At which biaxial strain in the (001) plane does the band gap of Si5GeN8 (I-4) reach 3.39 eV, within 0.01 eV? We answer this with PBE+D3 calculations in SIESTA. The underlying crystal structures were obtained by relaxation with PBEsol. Calculations are available only at 0, +1, +2 and +3 %.

The first run, at +2 %, gives 3.47 eV. The result lies above the target. To find the direction, we calculate at +3 % and obtain 3.39 eV. The result lies within tolerance, so the search stops after two runs.